In this exercise, the pressure is varied until the volume per atom of PdTe2 (CdI2 type) equals 24.30 Å³ within 0.10 Å³. The values are calculated with PET-MAD-S 1.6 using UPET. The admissible settings for a run are 0, 2, 4, 6 and 8 GPa. No other values can be treated.

The calculation at 0 GPa, our starting point, gives 25.31 Å³.

Because pressure lowers the volume per atom, a result that is too high tells us on which side of the current setting to look. The next run uses 4 GPa and yields 23.52 Å³.

A linear estimate from the last two results places the target near 2.3 GPa. We therefore run at 2 GPa, the nearest setting available, and obtain 24.29 Å³.

This agrees with the target within the tolerance, and the search concludes.